The runs below search for the biaxial strain in the (0001) plane that gives Ga3As2P (P3m1) a mean nearest-neighbour distance of 2.424 Å, allowing 0.002 Å either way. They were done with PBE in the unnamed code. Within this data set, results can only be looked up at -1.5, -0.75, 0, +0.75 and +1.5 %.

A first run is made at 0 %. It gives 2.433 Å. At this point the value is too high. The search continues on the side given by the fact that stretching a crystal usually moves its atoms apart, which leads to -1.5 % and a result of 2.416 Å.

Drawing a straight line through the last two results puts the target near -0.79 %. The closest setting that can be used is -0.75 %, and it gives 2.425 Å. Since this falls within the tolerance, the search is complete.